# Determination of the pressure at which YNi2B2C (I4/mmm) attains a target volume per atom

Calculations with PBE in SIESTA were used to find the pressure that brings the volume per atom of YNi2B2C (I4/mmm) to 10.658 Å³ within 0.040 Å³. Calculations are available only at 0, 5, 10 and 15 GPa.

Starting at 15 GPa, the calculation gives 10.203 Å³. It is known that pressure lowers the volume per atom. As the value so far is too low, the next run used 10 GPa and yielded 10.422 Å³. From a straight line through the previous two runs, the target is expected at about 4.6 GPa. The next run was therefore made at 5 GPa and gives 10.658 Å³. This meets the target within the tolerance, so the search terminates.